# Control of density in Cu2GeSe3 (Imm2) by biaxial strain in the (010) plane

At which biaxial strain in the (010) plane does the density of Cu2GeSe3 (Imm2) come to 5.435 g/cm³, within 0.007 g/cm³? This question is addressed by HSE12s calculations performed with the unnamed plane-wave code. The search is restricted to the discrete settings -1, -0.5, 0, +0.5 and +1 %.

Starting at 0 %, we obtain 5.506 g/cm³. The result to date is too high. It is established that stretching a crystal usually lowers its density, so the search continues with +0.5 %, for which a value of 5.471 g/cm³ is obtained. A linear estimate based on the last two runs places the target near +1.01 %. The closest setting available is +1 %, which yields 5.435 g/cm³. Agreement with 5.435 g/cm³ is thus achieved within the tolerance, concluding the search after three runs.